Finding the biaxial strain in the (001) plane that gives TiSi2O6 (C222) the wanted minimum direct gap

At which biaxial strain in the (001) plane does the minimum direct gap of TiSi2O6 (C222) come to 4.08 eV, within 0.01 eV? Calculations with PBE in GPAW answer this. You may choose from 0, +1, +2 and +3 %, and no other settings are possible.

A first calculation at 0 % yields 4.16 eV. Since the starting setting was an extreme one and its result came out too high, the search can only move in one direction. Trying +2 % gives 4.11 eV. A straight line through the last two runs reaches the target at about +3.2 %. The nearest available setting is +3 %, which gives 4.08 eV. That is close enough to 4.08 eV to lie within the tolerance, so the search stops after three runs.